The aim here is to find the number of layers at which WTe2 (P6_3/mmc) attains an ionisation energy of 4.695 eV, to within 0.004 eV. The answer comes from calculations with SCAN, run in GPAW 26.7.0. Relaxation of the crystal structures preceded these calculations and was carried out with rev-vdW-DF2. Within this study, a crystal can be computed at 1, 2, 3 and 4 layers only.

The first run, at 3 layers, gives 4.707 eV.

Too high, then, though one run cannot tell which way to adjust. A second run at 2 layers produces 4.729 eV.

The step took the value further from the target, so 4 layers, on the opposite side, is tried next. It returns 4.696 eV.

That is close enough to the target of 4.695 eV, so the search stops after three runs.